The aim here is to find, among 10 crystals of two elements, one with a density of 1.5 g/cm³ to within 0.1 g/cm³. Each candidate gets its own PBE+D3(BJ) calculation in ABINIT, one after the other. The mean atomic mass is already known for every candidate and is listed below.

```
candidate    structure  mean atomic mass (u)
RbF        zinc blende                 52.23
CaS          rock salt                 36.07
CdS        zinc blende                 72.23
InP        zinc blende                 72.90
CdF2            rutile                 50.14
GaS               R-3m                 50.89
NaC               Immm                 17.50
LiC               Immm                  9.48
P5I2              R-3m                 58.38
SnS2             Fd-3m                 60.94
```

Earlier results for crystals of two elements show that those with a higher mean atomic mass mostly have a higher density. We use this to guide the choice.

First up is CdS, with a density of 4.8 g/cm³.

That is too high, so we moved to a crystal with a lower mean atomic mass: NaC, at 17.50 u. It gives 1.7 g/cm³.

A straight line through the last two results puts the target at a mean atomic mass of about 13.97 u. Of the candidates left, LiC comes closest, with 9.48 u, and it gives 1.4 g/cm³.

With that, we have found the crystal we wanted, and no further candidates need checking.